Task: find the share of Te replaced by Se that brings the mean nearest-neighbour distance of PbTe (rock salt) to 3.10 Å (tolerance 0.01 Å). Method: PET-OMAD-S, program: UPET. The calculations are restricted to the settings 0, 25, 50, 75 and 100 %.

Starting at 50 % gives 3.14 Å.

Too high. To find the direction, a second run follows at 75 %, with the result 3.10 Å. The result lies within the tolerance, and the search stops here, after two runs.